Using vdW-DF-C09 in SIESTA, I calculate the volume per atom of 10 crystals that contain oxygen one at a time until one gives 14.41 Å³ within 0.20 Å³. Below, the candidates are listed with their known mean atomic mass.

| candidate | mean atomic mass (u) |
|---|---|
| Hf2SiGeO8 (C2/m) | 48.81 |
| ZnSiO3 (R3m) | 28.29 |
| TaNb2AsO10 (Pm) | 42.98 |
| ZrO2 (I4_1/amd) | 41.07 |
| Li2SbPO6 (R-3) | 26.26 |
| ScAlIn2O6 (R3) | 39.76 |
| BaPbO3 (cubic perovskite) | 78.51 |
| ScInCu2O4 (P2/m) | 43.86 |
| GeSnO4 (Cmmm) | 42.56 |
| Ba2ZrSnO6 (P4/mmm) | 58.06 |

Earlier results for crystals that contain oxygen show that those with a higher mean atomic mass mostly have a larger volume per atom. I used this to choose among the candidates.

I start with ScInCu2O4, whose volume per atom comes out at 13.29 Å³. The last result falls short, so I turn to Ba2ZrSnO6, whose mean atomic mass of 58.06 u is higher. This gives 14.57 Å³. This is the crystal I was looking for.